We search for the biaxial strain in the (0001) plane that brings the elastic constant C13 of GaBPN (P3m1) to 44.93 GPa, allowing 0.80 GPa, using PBEsol in Quantum ESPRESSO 7.5. We can run the calculation at 0, +1.2, +2.4 and +3.6 %, but not at any other setting.

The search begins at +3.6 %, which gives 35.26 GPa. Run one was made at the edge of the available settings. Its value was too low, which leaves settings on one side only. Setting +1.2 % comes next and gives 44.93 GPa. With this, the target is met and the search is complete.